Fe4Ni (Fmmm): finding the share of Fe replaced by W for a given mean nearest-neighbour distance

Which share of Fe replaced by W gives Fe4Ni (Fmmm) a mean nearest-neighbour distance of 2.611 Å, within 0.003 Å? Runs with PET-OMat-S in UPET settle this. Calculations can only be run at the following settings: 0, 12.5, 50, 87.5 and 100 %.

Run 1 at 100 %: 2.619 Å. The first run, at the outermost setting, gave a value that is too high. With that, the search can only move in one direction. Next comes 50 %, with a result of 2.562 Å. A straight line through the two latest results meets the target near 93 %, so the next run is at 87.5 %: 2.612 Å. This is within the tolerance of the target, so the search ends here.